The task is to find one of 12 crystals of space group P-3m1 whose density of states near the Fermi level is 0.53 states/eV per atom, within 0.02 states/eV per atom. The density of states near the Fermi level is obtained from calculations with r2SCAN+D3(BJ) in VASP, made for a single candidate at a time.

The mean nearest-neighbour distance of each candidate is already known from earlier calculations and is listed in the following table.

| candidate | mean nearest-neighbour distance (Å) |
|---|---|
| PbP | 2.76 |
| Mg2CdBi2 | 2.97 |
| TiNbS4 | 2.44 |
| MoO2 | 2.04 |
| TaSnSe4 | 2.65 |
| Sb2Te | 2.98 |
| ReSeS | 2.43 |
| ZrHfTe2Se2 | 2.78 |
| ZrTaSe4 | 2.64 |
| HfTaSe4 | 2.63 |
| TiTaSe4 | 2.57 |
| Pt2SnSe6 | 2.58 |

Earlier results for crystals of space group P-3m1 show that those with a larger mean nearest-neighbour distance mostly have a lower density of states near the Fermi level. This guides the choice among the candidates.

We begin with Pt2SnSe6, for which the calculation gives 0.09 states/eV per atom. To raise the result, a crystal with a smaller mean nearest-neighbour distance is chosen, namely MoO2 at 2.04 Å, and it yields 0.53 states/eV per atom. That agrees with 0.53 states/eV per atom within the tolerance, so this crystal is the one we were looking for.